A target lattice parameter b of 7.446 Å for CaBr2 (Pnnm), within 0.030 Å, is approached by varying the share of Br replaced by I, with each run computed using r2SCAN in VASP. The accessible settings were limited to 0, 12.5, 62.5, 75 and 100 %, and no intermediate values were considered.

An initial run at 100 % yields 7.600 Å.

The value from the first run at an extreme setting was found to be too high, which left settings on one side only. 75 % was taken next and gave 7.430 Å.

The result falls within the tolerance, and the search was terminated at this point.

An interpolated setting of about 77.4 % is obtained for a value of exactly 7.446 Å.